The question is at which biaxial strain in its plane the ionisation energy of GeSe (single layer) reaches 4.31 eV, within 0.04 eV. We answer it with PBE calculations in GPAW. Each run must use one of the settings -3, -1.5, 0, +1.5 and +3 %. Other settings are not available.

We start at -3 % and obtain 4.05 eV. The first run used a setting at one end of the available range, and its result came out too low. Only settings on one side are left to try, so the next run uses 0 %. It gives 4.51 eV. The last two runs, joined by a straight line, point to roughly -1.3 %. At -1.5 %, the nearest setting available, the result is 4.33 eV. The target is reached within the tolerance after three runs, and the search is complete.